### A search of crystals of space group Pnma for a chosen maximum atomic spin moment

A maximum atomic spin moment of 0.751 μB, within 0.100 μB, is sought among 10 crystals of space group Pnma. The maximum atomic spin moment of each candidate is obtained separately from a PBEsol calculation in Quantum ESPRESSO.

Values of the mean nearest-neighbour distance from earlier calculations are available for all candidates and are shown below.

| candidate | mean nearest-neighbour distance (Å) |
|---|---|
| LiFePO4 | 1.6960 |
| NaTi2O4 | 2.0399 |
| MnB | 1.9691 |
| MnCoSi | 2.3098 |
| MnSeO3 | 1.8197 |
| TiFeO3 | 1.9676 |
| SrRuO3 | 2.0720 |
| MnS2 | 2.2457 |
| VPtSi | 2.3907 |
| Fe3C | 1.9483 |

The choice is guided by earlier results for crystals of space group Pnma, in which the maximum atomic spin moment mostly falls as the mean nearest-neighbour distance rises.

1. The first candidate is Fe3C, with a calculated maximum atomic spin moment of 1.794 μB.
2. The value is too high, which points to a larger mean nearest-neighbour distance. The next choice, SrRuO3 at 2.0720 Å, yields 1.024 μB.
3. To bring the result down, a crystal with a larger mean nearest-neighbour distance is needed, and MnS2, with a mean nearest-neighbour distance of 2.2457 Å, gives 2.086 μB.
4. Contrary to the rule of thumb, MnS2 took the result further from the target, which shows that the mean nearest-neighbour distance does not decide the matter alone. The search goes on. Since the result lies above the target, the next candidate should have a larger mean nearest-neighbour distance. The crystal VPtSi, with 2.3907 Å, gives 0.751 μB.

This meets the target of 0.751 μB within the tolerance, so this crystal is the match, after four runs.